For CuSe (P6_3/mmc), the pressure was sought at which the density equalled 6.290 g/cm³ to within 0.030 g/cm³. The density was calculated with PBEsol using GPAW 26.7.0. No settings other than 0, 3, 6 and 9 GPa could be used for the runs.

Starting at 0 GPa, the calculation gave a value of 6.052 g/cm³. The current value was too low, and because pressure raises the density, the search turned to the side this implied. At 3 GPa the result was 6.273 g/cm³. With 6.273 g/cm³ at 3 GPa, the target of 6.290 g/cm³ was met. In total, two runs were made.